Our target is a longitudinal speed of sound of 7.1 km/s, with a tolerance of 0.1 km/s. The candidates are 11 crystals that contain titanium. We compute their longitudinal speeds of sound one by one with PBE in VASP 6.6.1.

The table lists the volume per atom of each candidate. These values come from earlier calculations.

```
candidate           structure  volume per atom (Å³)
Ti4Co4Sb3As             P-43m                 16.46
YTiO3        cubic perovskite                 11.74
TiZn                     R-3m                 16.00
CaTi2PbO6                Pmm2                 13.57
Ti2GeO6                    C2                 18.20
BaCaTi2O6               Fm-3m                 12.46
MgTiGeSnO6                 R3                 12.11
Ti4Si3Ge                 P2/m                 15.08
TiAs              zinc blende                 23.95
Sr2TiSnO6               Fm-3m                 13.06
TiPd3              Cu3Au type                 15.09
```

Among crystals that contain titanium, a larger volume per atom mostly goes with a lower longitudinal speed of sound. This is known from earlier results. It helps us choose the next candidate. We start with CaTi2PbO6. The calculation gives 4.8 km/s. That value is too low. A smaller volume per atom should help, so we try YTiO3 (11.74 Å³). The result is 7.1 km/s. This is within the tolerance. So this crystal is the one we were looking for.